Using r2SCAN+rVV10 in the unnamed plane-wave code, we calculate the formation energy of 11 crystals of space group I-4 one at a time until we find one at −0.55 eV/atom, within 0.10 eV/atom.

Below are the values of mean nearest-neighbour distance for all candidates, as obtained in earlier calculations.

| candidate | mean nearest-neighbour distance (Å) |
|---|---|
| SiSnPb2P4 | 2.45 |
| Zr2SiGeO8 | 1.78 |
| Zr2TiGeO8 | 1.86 |
| Hf2SiGeO8 | 1.78 |
| Mg2SiGeAs4 | 2.43 |
| ZnSiPbSe4 | 2.41 |
| Sc2TaNbO8 | 1.93 |
| BaCaWPbO6 | 2.11 |
| Sc2TaVO8 | 1.87 |
| ZrHfSiGeO8 | 1.78 |
| ZnSnPbSe4 | 2.56 |

We let earlier results guide the search. For crystals of space group I-4, those with a larger mean nearest-neighbour distance have mostly shown a higher formation energy.

The first candidate is SiSnPb2P4, and its formation energy comes out as 0.02 eV/atom. The target lies lower, so we went to a crystal with a smaller mean nearest-neighbour distance: ZnSiPbSe4, at 2.41 Å, which gives −0.50 eV/atom. This crystal is the one we were looking for, so the search stops here.